At which pressure does NiPtRu2 (P2/m) have a volume per atom of 12.87 Å³, to within 0.02 Å³? We address this with PET-OMAD-S calculations in UPET 0.3.1. Calculations could be carried out at 0, 3, 6 and 12 GPa and at no other settings.

At 0 GPa, the calculation yields 13.13 Å³. The result so far is too high. It is known that pressure lowers the volume per atom. The next run therefore uses 3 GPa. It gives 12.99 Å³. A linear estimate from the last two points puts the target near 5.6 GPa. We run at 6 GPa, the closest setting available. The result is 12.87 Å³. The tolerance is met, and the search stops after three runs.